# Searching crystals of three elements for a given Fermi velocity

This section searches 14 crystals of three elements for a Fermi velocity of 8.6 ×10⁵ m/s, with a tolerance of 0.2 ×10⁵ m/s. The calculations use LDA in GPAW and proceed candidate by candidate. For each candidate, the volume per atom is already known from previous calculations. The table below shows these values.

```
candidate  structure  volume per atom (Å³)
Cu2AgSn        P-6m2                15.638
ZrGaNi2      Heusler                13.317
Hf2BC           R-3m                12.682
LuInPd2      Heusler                17.508
Au2BiSb       P4/mmm                22.445
AuPd2Bi      Heusler                17.308
TiMoN2         P-6m2                 9.298
Li2CuAs      Heusler                12.598
ZnCoO2         P-6m2                10.656
CuPbO2        P4/mmm                12.968
CoRuSi2       P4/mmm                11.245
LuPd2Pb      Heusler                18.290
LiTiS2         P-3m1                14.832
Zr2InAg         P4mm                20.056
```

Earlier work on crystals of three elements shows a common tendency. Those with the larger volume per atom mostly also have the higher Fermi velocity. The next candidate is chosen with this in mind.

Starting with LuPd2Pb, we obtain 6.2 ×10⁵ m/s. Since the value is too low, the next candidate should have a larger volume per atom. For Au2BiSb (22.445 Å³), the result is 8.8 ×10⁵ m/s. The tolerance is satisfied. The search ends with this crystal.